The task: find the strain along [1-100] under uniaxial stress at which ZnHgSe2 (P3m1) has a uniaxial stress of -1.17 GPa, within 0.10 GPa. We calculate with PBEsol in VASP. We treat the settings as a discrete list: -2.4, -1.2, +1.2 and +2.4 %. A run at any value outside this list is not possible.

We begin at +2.4 %, which gives 1.17 GPa. The last value is too high, and more stretching needs more tensile stress. So we step to -1.2 %, where the calculation returns -0.55 GPa.

A linear estimate from the last two runs points to about -2.5 %. We run at -2.4 %, the closest setting we have, and get -1.15 GPa. With this value inside the tolerance, the search is complete after three runs.

All runs from the steps above appear below, listed in the order we made them.

| strain (%) | uniaxial stress (GPa) |
|---|---|
| 2.4 | 1.17 |
| -1.2 | -0.55 |
| -2.4 | -1.15 |